**Selecting a crystal from films with (001) faces that contain oxygen by its band gap**

Among 16 films with (001) faces that contain oxygen, a crystal with a band gap of 1.766 eV is sought, with a tolerance of 0.200 eV. Each candidate is calculated in turn, using r2SCAN in VASP. The candidates are listed below together with their mean nearest-neighbour distance. Each value is taken from earlier calculations.

\begin{tabular}{lrrr}
\hline
candidate & crystal structure & film & mean nearest-neighbour distance (Å) \\
\hline
Sb2O3(001) & Pccn & 10.8 Å & 1.997 \\
Ta2O5(001) & C2/c & 13.4 Å & 1.878 \\
BaO(001) & rock salt & 11.0 Å & 2.582 \\
AgO(001) & P2\_1/c & 5.4 Å & 2.058 \\
CaMoO4(001) & I4\_1/a & 8.5 Å & 1.877 \\
AgReO4(001) & I4\_1/a & 11.3 Å & 1.875 \\
Y2HfO5(001) & Cmcm & 5.4 Å & 2.066 \\
TaAlO4(001) & P2/c & 9.8 Å & 1.861 \\
Al2Ge2O7(001) & C2/c & 4.6 Å & 1.690 \\
SnO2(001) & Fd-3m & 9.0 Å & 2.071 \\
Ba2MoO4(001) & I4/mmm & 6.7 Å & 2.253 \\
MgGeO2(001) & Pnma & 15.1 Å & 1.895 \\
SbO2(001) & C2/c & 11.7 Å & 1.998 \\
HfTiO4(001) & C2/m & 6.5 Å & 1.893 \\
CaSO4(001) & Cmcm & 14.0 Å & 1.617 \\
MoO2(001) & Fd-3m & 4.1 Å & 1.948 \\
\hline
\end{tabular}

For films with (001) faces that contain oxygen, earlier results link mean nearest-neighbour distance and band gap. Those with a larger mean nearest-neighbour distance mostly have a smaller band gap. This relation guides the choice.

1. Ta2O5(001) is calculated first. The result is 3.244 eV.
2. Since the result is too high, AgO(001) is chosen next for its larger mean nearest-neighbour distance of 2.058 Å. It yields 0.000 eV.
3. Line through the last two results: mean nearest-neighbour distance ≈ 1.960 Å. Nearest candidate left is MoO2(001) at 1.948 Å. It gives 0.000 eV.
4. Since the result is too low, HfTiO4(001) is chosen next for its smaller mean nearest-neighbour distance of 1.893 Å. It yields 3.748 eV.
5. The result is above the target. The next candidate, MgGeO2(001), has a larger mean nearest-neighbour distance of 1.895 Å and gives 1.815 eV.

This crystal is therefore the one that was sought.